**Selection of crystals that contain scandium by maximum zone-centre phonon frequency without LO shift**

The question addressed here is which of 9 crystals that contain scandium has a maximum zone-centre phonon frequency without LO shift of 311.59 cm⁻¹, within 20.00 cm⁻¹. The maximum zone-centre phonon frequency without LO shift is calculated for one candidate at a time with optB86b-vdW in VASP. The candidates and their known values of the mean atomic mass are presented in the following table.

```
candidate,structure,mean atomic mass (u)
MgScSe2I,I-4m2,70.8
YScN2,P4/mmm,40.5
Sc2AlN3,I4/mmm,26.5
ScN,rock salt,29.5
Sc2InN3,P-3m1,41.1
ScAg,CsCl type,76.4
ScInN2,R-3m,46.9
Sc2AlN3,P-3m1,26.5
ScB2,P6/mmm,22.2
```

Among crystals that contain scandium, previous calculations indicate that a higher mean atomic mass generally accompanies a lower maximum zone-centre phonon frequency without LO shift. The search is directed accordingly.

1. The first candidate is ScB2, and its maximum zone-centre phonon frequency without LO shift comes out at 747.13 cm⁻¹.
2. This result is too high, so a crystal with a higher mean atomic mass is taken next: ScAg, whose mean atomic mass is 76.4 u. It gives 166.16 cm⁻¹.
3. The value lies below the target. The next candidate is therefore ScInN2, with a lower mean atomic mass of 46.9 u, and its calculation yields 576.82 cm⁻¹.
4. A linear estimate based on the last two calculations gives a mean atomic mass of approximately 66.0 u. The search continues with MgScSe2I, whose mean atomic mass of 70.8 u is the nearest available, and obtains 292.61 cm⁻¹.

The result matches the target of 311.59 cm⁻¹, so this crystal is the one sought, found after four runs.